Locating a chosen change in volume per atom among point defects in crystals that contain oxygen

We ask which of 11 point defects in crystals that contain oxygen has a change in volume per atom of 2.63 %, within 0.30 %. We compute the change in volume per atom for one candidate at a time with PBEsol in the unnamed plane-wave code.

Previous calculations provide the distance to the site's neighbours for all candidates. The table below collects them.

| candidate | crystal structure | defect | mean distance to neighbours (Å) |
|---|---|---|---|
| WO3 | P4/ncc | Ag-doped, cell of 32 atoms | 1.9869 |
| AlGaO3 | Cm | Pb-doped, cell of 30 atoms | 2.2841 |
| SrTiO3 | I4/mcm | Si-doped, cell of 40 atoms | 2.3361 |
| SrSiO3 | C2/c | S-doped, cell of 30 atoms | 2.0410 |
| MnSnO3 | R3c | Ge-doped, cell of 40 atoms | 1.9641 |
| LiNbO3 | R3c | Y-doped, cell of 40 atoms | 2.2126 |
| BaRuO3 | P6_3/mmc | Se-doped, cell of 30 atoms | 2.3523 |
| GeSn3O8 | C2/m | In-doped, cell of 48 atoms | 2.1298 |
| Ta2O5 | Cmmm | 3.33% Se | 2.5894 |
| LaFeO3 | Pnma | N-doped, cell of 40 atoms | 1.8315 |
| LaGaO3 | Imma | Ti-doped, cell of 30 atoms | 2.0803 |

Among point defects in crystals that contain oxygen, those with a larger distance to the site's neighbours mostly have a larger change in volume per atom, according to earlier results. The search uses this trend. We start with Ag-doped WO3, which gives -0.51 %. Since the value is below the target, we try Y-doped LiNbO3, with a larger distance to the site's neighbours of 2.2126 Å. This gives 2.74 %. The target, 2.63 %, is thus met by this crystal. In total the search took two runs.